We want to know at which shear strain between [110] and [001] the band gap of GaN (zinc blende) comes to 2.83 eV, give or take 0.01 eV. The calculations were done with HSE06 in the unnamed code. The structures used here come from an earlier relaxation with r2SCAN, not with the method used for these values. I should say that runs are possible at 0, +1.5, +3 and +4.5 % and at nothing in between.

Starting at 0 %, the result was 3.00 eV. The first run was at one end of the available settings, and its result came out too high. That leaves only the settings on one side, so the next run used +1.5 %, which gives 2.95 eV. Going by a straight line through the last two points, the target should be reached near +5.1 %. The nearest available setting, +4.5 %, gave 2.82 eV. This result is close enough to 2.83 eV, so no further runs are needed. The search took three runs in total.